The aim is to identify, from 12 indium-doped crystals, a crystal whose substitution energy equals 2.362 eV with a tolerance of 0.100 eV. Candidates are calculated one after another with SevenNet-0 in SevenNet 0.13.0.

The candidates are listed below together with their change in volume per atom, as obtained in earlier calculations.

```
candidate  crystal structure                      defect  change in volume (%)
TiRuO4                  Cmmm  In-doped, cell of 24 atoms                   3.0
Hf8Al3Ge                P422  In-doped, cell of 24 atoms                   1.5
Zr2AlN              P6_3/mmc  In-doped, cell of 32 atoms                   0.7
GaAs                wurtzite  In-doped, cell of 36 atoms                   1.2
Si3GeSnC3               P3m1  In-doped, cell of 32 atoms                   1.1
PdTe               NiAs type  In-doped, cell of 32 atoms                   2.1
CaHg               CsCl type  In-doped, cell of 32 atoms                   0.4
SrNb2PbO6             P4/mmm  In-doped, cell of 40 atoms                  −0.1
ZnSiN2                Pna2_1  In-doped, cell of 32 atoms                   2.7
AlGaAsP                 P3m1  In-doped, cell of 32 atoms                   1.4
Y2Al3SiSn                 Cm  In-doped, cell of 28 atoms                  −0.2
Sr2CuAsO6              Fm-3m  In-doped, cell of 40 atoms                   3.1
```

Earlier results for indium-doped crystals indicate that those with a larger change in volume per atom mostly also have a higher substitution energy, and this trend guides the choice of candidates.

The search starts with In-doped Y2Al3SiSn, yielding 0.279 eV.

With the value too low, a larger change in volume per atom is sought, and In-doped Hf8Al3Ge (1.5 %) is selected. It returns 1.115 eV.

The result is below the target, so In-doped ZnSiN2, with a larger change in volume per atom of 2.7 %, is calculated next and gives 1.489 eV.

As this falls short of the target, a crystal with a larger change in volume per atom is chosen next: In-doped Sr2CuAsO6, with 3.1 %, which gives 2.380 eV.

As this matches the target within the tolerance, the crystal sought has been found and the search terminates.